# Selection from crystals that contain magnesium by density

Which of 11 crystals that contain magnesium has a density of 7.222 g/cm³, within 0.200 g/cm³, is examined here with PET-OMAD-S in UPET, the density being calculated for one candidate at a time. The following table gives the mean atomic mass of every candidate, which is known in advance.

\begin{tabular}{lr}
\hline
candidate & mean atomic mass (u) \\
\hline
Mg4WSiO8 (P3m1) & 31 \\
MgAl (Imma) & 26 \\
MgCN2 (I-42d) & 16 \\
Mg3CuAg4 (C222) & 71 \\
MgNiBi (half-Heusler) & 97 \\
MgZnSe2 (P3m1) & 62 \\
BaMg2AsP (P4mm) & 58 \\
MgSnPb4Se6 (P2/m) & 120 \\
Na2MgZnAs2 (P-4m2) & 48 \\
MgTaNbO6 (P-42\_1m) & 44 \\
MgAgAuSn (F-43m) & 112 \\
\hline
\end{tabular}

Among crystals that contain magnesium, a higher mean atomic mass has been found in earlier results to go mostly with a higher density, and the selection was guided accordingly.

1. For MgAgAuSn, the first crystal calculated, the density comes out as 9.816 g/cm³.
2. The value is too high, and Mg3CuAg4, having a lower mean atomic mass of 71 u, is therefore examined. It gives 7.102 g/cm³.

This crystal meets the target within the tolerance and is thus the one being looked for.